Selecting a crystal with a set Young's modulus from crystals of space group Cm

Goal: a Young's modulus of 71.6 GPa, within 10.0 GPa, among 13 crystals of space group Cm. One candidate per run, calculated with PET-MAD-S 1.6 in UPET. Earlier calculations give the volume per atom of each candidate:

```
candidate      volume per atom (Å³)
In3SbAsN                      25.19
AlGa2SbAs2                    24.81
Si7Ge2Sn3C2                   19.89
Si7GeSn4                      24.94
TaAsP                         16.98
TaWSi3Ge                      14.26
Al5In2Sb4AsP2                 27.01
AlGa5Sb3P3                    24.27
Zr4Si3Ge5                     17.79
Ta3W3C5                       11.30
ZrHf5CN5                      11.88
Si8GeSn6C                     23.76
NbW2SiGe5                     15.14
```

In earlier results on crystals of space group Cm, volumes per atom and Young's moduli mostly move in opposite directions, a larger volume per atom going with a lower Young's modulus. The search relies on this.

Run 1: ZrHf5CN5, giving 353.5 GPa. Since the value is too high, the next candidate is AlGa2SbAs2, whose volume per atom is larger (24.81 Å³). Result: 92.2 GPa. From a straight line through the last two runs, the target lies near a volume per atom of 25.83 Å³. In3SbAsN (25.19 Å³) is nearest among the rest and gives 68.1 GPa. With this crystal the target 71.6 GPa is met, and the search ends after three runs.